Tuning the minimum direct gap of Si3Ge3N8 (Pm) through the biaxial strain in the (001) plane

The aim of this part of the work was to locate the biaxial strain in the (001) plane for which the minimum direct gap of Si3Ge3N8 (Pm) equals 3.381 eV within a tolerance of 0.003 eV. The calculations were carried out with PBEsol in the unnamed code. Since runs are possible only at -2.25, -1.5, -0.75 and 0 %, the answer is restricted to these values.

We began at -0.75 %, where the calculation yields 3.342 eV. This value is too low, and since a single run does not show in which direction to proceed, a second calculation was performed at -2.25 %, giving 3.388 eV. The target therefore lies between the results at -2.25 % and -0.75 %, so the next calculation was made at -1.5 %, between the two. It gives 3.372 eV. No available setting reached the target of 3.381 eV within the tolerance. Although it lies between the results for the adjacent settings -2.25 % and -1.5 %, both miss it, with -2.25 % coming closest at 3.388 eV. A straight line between the two results would reach the target at about -1.92 %.

All calculations referred to in the preceding paragraphs are gathered in the table below, listed chronologically.

```
strain (%)  minimum direct gap (eV)
-0.75                         3.342
-2.25                         3.388
-1.5                          3.372
```